**Data for VW2MoS8 (Pmm2): in-plane stress against biaxial strain in the (010) plane**

Sought: the biaxial strain in the (010) plane that gives VW2MoS8 (Pmm2) an in-plane stress of 1.3 GPa, within 0.3 GPa. All runs were made with GFN1-xTB in tblite. No settings other than -1.5, -0.75, +0.75 and +1.5 % were considered in the calculations.

The value obtained in the first run, at -0.75 %, is -1.4 GPa. The next run used +0.75 %, which gave 1.3 GPa. This setting was chosen on the side indicated by physics, since more stretching needs more tensile stress and the preceding value was too low. The deviation from the target is within the tolerance. The search was therefore closed.